### NbPtSnS6 (single layer): finding the share of S replaced by Se that gives a chosen formation energy

We seek the share of S replaced by Se at which the formation energy of NbPtSnS6 (single layer) comes to -0.466 eV/atom, within 0.006 eV/atom. Each run is a calculation with PBEsol in Quantum ESPRESSO 7.5. The available runs are limited to 0, 33.3, 66.7, 83.3 and 100 %.

Starting at 0 %, we obtain -0.571 eV/atom.

The opening run sat at one end of the range of settings. Its value is too low. This leaves only the settings on one side. The search continues with 33.3 %, which yields -0.516 eV/atom.

A linear estimate from the last two runs puts the target near 64 %. We run at 66.7 %, the closest available setting, and obtain -0.482 eV/atom.

A straight line through the last two runs reaches the target at about 82 %. The nearest available setting is 83.3 %, and it gives -0.465 eV/atom.

This lies within the tolerance. The search ends here.